For GeO2 (P3_221), the pressure giving a volume per atom of 12.7 Å³ within 0.1 Å³ is searched for, using PBEsol as implemented in GPAW 26.7.0. The settings considered here are restricted to 0, 1.5, 3 and 4.5 GPa.

Starting at 0 GPa, the calculation gives 13.6 Å³. It is known that pressure lowers the volume per atom. With the current value too high, the calculation was therefore repeated at 1.5 GPa, which yielded 13.1 Å³. From a straight line through the two most recent results, the target is expected at about 2.7 GPa. The run is made at 3 GPa, the nearest available setting, and gives 12.7 Å³. The target is thus reached within the tolerance, and the search was completed after three runs.